The task is to find, among 14 crystals that contain mercury, one with a volume per atom of 13.5 Å³ within 0.8 Å³. Each candidate is calculated in turn with PBEsol in VASP 6.6.1. The table gives the known mean atomic mass of the candidates:

| candidate | structure | mean atomic mass (u) |
|---|---|---|
| Zn2HgSe2S | I-4m2 | 86.89 |
| BaHgF4 | R-3m | 68.99 |
| Li2HgBi | F-43m | 105.86 |
| Ag2HgSiTeSe3 | Cm | 101.12 |
| Hg5Te2Se2S | R3m | 144.82 |
| HgPb3Se4 | P-43m | 142.26 |
| MgZn2HgO4 | Ima2 | 52.46 |
| TiHgB2O6 | R-3 | 36.61 |
| Cd2Hg2Te3Se | Pm | 135.97 |
| Mg2ZnCdHg2Te6 | Pmm2 | 116.10 |
| MgZn2HgS4 | Pm | 60.49 |
| HgPt2Te3 | P-3m1 | 162.26 |
| HgZnTe2 | P2 | 130.29 |
| Hg3PbTe2Se2 | Cm | 152.76 |

For crystals that contain mercury, earlier results suggest that a higher mean atomic mass mostly comes with a larger volume per atom. The candidates are picked with this in mind. Candidate one, HgZnTe2, has a volume per atom of 27.6 Å³. Above the target: a lower mean atomic mass is needed, and MgZn2HgS4, at 60.49 u, gives 21.5 Å³. To bring the value down, TiHgB2O6 is taken next, since its mean atomic mass is lower (36.61 u). The result is 10.4 Å³. From the last two results, a linear estimate points to a mean atomic mass of about 43.28 u. Of the remaining crystals, MgZn2HgO4, at 52.46 u, is nearest. It gives 13.7 Å³. That matches the target of 13.5 Å³, and the search stops after four runs.